# Which pressure brings the lattice parameter b of NbCoO4 (Cmmm) to a set value?

Which pressure gives NbCoO4 (Cmmm) a lattice parameter b of 6.275 Å, to within 0.007 Å? Runs with PBEsol in VASP settle the question. Only the settings 0, 5, 10 and 15 GPa are available for runs.

The search begins at 0 GPa, which gives 6.404 Å. The current value is too high. From physics we know that pressure usually shortens the lattice parameters, so 5 GPa is the sensible next choice. It yields 6.355 Å. A straight line through the last two runs reaches the target at about 13.2 GPa. The nearest available setting is 15 GPa, which gives 6.272 Å. With this result the search is complete.